We wish to identify which of 17 crystals of four elements comes within 0.20 eV of a minimum direct gap of 2.19 eV. Each candidate is calculated separately in VASP with mBJ. It should be mentioned that the crystal structures were taken from an earlier relaxation with r2SCAN. To guide the search we use the mean atomic mass, which is known for each candidate and shown in the following table.

<table>
<tr><th>candidate</th><th>mean atomic mass (u)</th></tr>
<tr><td>Ba2NbBiO6 (I4/m)</td><td>67.3</td></tr>
<tr><td>LaLuSc2O6 (Pm)</td><td>50.0</td></tr>
<tr><td>Y2GaInS6 (P-6m2)</td><td>55.5</td></tr>
<tr><td>ZrSnPb2S6 (Cm)</td><td>81.7</td></tr>
<tr><td>Lu2YSc3O9 (P3m1)</td><td>47.8</td></tr>
<tr><td>Zn2AlAuTe4 (I-42m)</td><td>108.1</td></tr>
<tr><td>SiGe4SnN8 (Pm)</td><td>39.2</td></tr>
<tr><td>Ba3HfSn2O9 (P4/mmm)</td><td>64.8</td></tr>
<tr><td>Sr2ZrSnO6 (Fm-3m)</td><td>48.1</td></tr>
<tr><td>NaLiY2Se4 (Cm)</td><td>65.5</td></tr>
<tr><td>Y2SiGeO7 (Cm)</td><td>35.5</td></tr>
<tr><td>ScAu2BiO4 (P-3m1)</td><td>89.0</td></tr>
<tr><td>Na6AsPO8 (P23)</td><td>23.2</td></tr>
<tr><td>ZnCd2SeS2 (Imm2)</td><td>72.2</td></tr>
<tr><td>TiTeH2O6 (R-3)</td><td>27.3</td></tr>
<tr><td>Si5Ge2SnC4 (R3)</td><td>37.7</td></tr>
<tr><td>Mg3Zn2CdS6 (Pm)</td><td>42.4</td></tr>
</table>

It helps to know a trend seen in earlier results for crystals of four elements: a higher mean atomic mass usually comes with a smaller minimum direct gap. We rely on this trend when picking candidates. A first calculation is made for Mg3Zn2CdS6. The result is 3.68 eV. We are above the target, so we look for a higher mean atomic mass. The choice falls on Ba3HfSn2O9, with 64.8 u, which gives 3.43 eV. The result exceeds the target. Following the rule of thumb, we move to a higher mean atomic mass and calculate ZrSnPb2S6, whose mean atomic mass is 81.7 u. The result is 2.07 eV. With this result we have found the crystal we were looking for, and no further candidates need to be examined.